# Finding the strain along [110] under uniaxial stress that gives B2AsN (P-4m2) the wanted uniaxial stress

Using revTPSS in VASP, we search for the strain along [110] under uniaxial stress that gives B2AsN (P-4m2) a uniaxial stress of −9.817 GPa, within 1.000 GPa. Calculations were possible only at -3, -1.5, +1.5 and +3 %.

The first run, at −1.5 %, gives −4.785 GPa. The value so far is too high. Since more stretching needs more tensile stress, the next setting should lie on the side that corrects this, so we try −3 %, which gives −9.506 GPa. With this result inside the tolerance, we can stop the search.